Among 9 crystals that contain gallium, the one with a formation energy of −1.67 eV/atom, within 0.08 eV/atom, is sought. Candidates are calculated one after another with PBEsol, using VASP. The candidates and their known mean atomic mass are listed below.

\begin{tabular}{lrr}
\hline
candidate & structure & mean atomic mass (u) \\
\hline
AlGaHgO4 & R3m & 52 \\
ScGaSi2O7 & C2 & 26 \\
GaB3Sb3P & R3m & 62 \\
GaIn6Te6Se & R3m & 115 \\
Ga3In2BN6 & P3m1 & 44 \\
Al3GaSb3As & Pm & 74 \\
Mg2GaAgSe4 & I-42m & 68 \\
Al4GaBi3O12 & R3 & 50 \\
GaInS3 & I4/mcm & 56 \\
\hline
\end{tabular}

Among crystals that contain gallium, earlier calculations indicate that those with a higher mean atomic mass generally also have a higher formation energy, and the selection was made on this basis.

1. The search begins with Mg2GaAgSe4, which gives −0.81 eV/atom.
2. Since the result is too high, Al4GaBi3O12 is chosen next for its lower mean atomic mass of 50 u. Its calculated value is −2.23 eV/atom.
3. The straight line through the two latest results indicates a mean atomic mass of about 57 u. Among those left, GaInS3, at 56 u, is nearest. It yields −0.19 eV/atom.
4. A linear estimate based on the two most recent results suggests a mean atomic mass near 52 u. Calculated next is AlGaHgO4, the nearest remaining at 52 u, giving −1.73 eV/atom.

Its value lies within the tolerance, and it is thus the crystal sought.